Calculations with PBE in CP2K 2026.2 are used to determine the pressure at which the maximum zone-centre phonon frequency without LO shift of ZrTiN2 (P4/mmm) equals 572.74 cm⁻¹, within a tolerance of 1.00 cm⁻¹. Runs are available at 0, 1.5, 3 and 6 GPa and at no other settings.

The run at 0 GPa serves as a starting point and gives 548.83 cm⁻¹. An extreme setting was tried first. Its result falls short of the target, which leaves settings on one side only. Next: 3 GPa, with 560.89 cm⁻¹. According to a straight line through the last two points, the target lies at roughly 5.9 GPa. At 6 GPa, the nearest available setting, the value is 572.64 cm⁻¹. The result falls within the tolerance, and the search stops after three runs.